# Choosing among crystals that contain arsenic by effective electron mass

Exercise: which of 12 crystals that contain arsenic has an effective electron mass of 0.39 mₑ, within 0.03 mₑ? The effective electron mass is calculated with PBEsol in VASP, one candidate at a time. We already know the band gap of every candidate from earlier calculations. The values are as follows.

```
candidate	band gap (eV)
Sc2AlGaAs4 (Amm2)	0.47
AlGa4InAs5P (Cm)	0.52
NaAsNCl (R3m)	1.14
AlGa2AsN4 (Pm)	0.36
Al3GaIn2SbAs5 (Cm)	0.49
Li9Sb2As (Immm)	0.76
Mg2Ge2SbAs3 (C2)	0.46
Ga5InAs5P (P1)	0.33
RbLuAsI (R3m)	1.94
KYCdAs2 (Cmc2_1)	0.66
Al3Ga2As4P (Imm2)	1.20
VZnAsO6 (Cm)	2.18
```

Among crystals that contain arsenic, a larger band gap mostly goes with a larger effective electron mass. This is known from earlier results, and it guides our choice.

1. Start with AlGa4InAs5P. Its effective electron mass is 0.04 mₑ.
2. The result lies below the target. So we turn to Li9Sb2As, which has a larger band gap of 0.76 eV. Its value is 0.38 mₑ.

For Li9Sb2As we get 0.38 mₑ. This is close enough to 0.39 mₑ. In total we made two runs.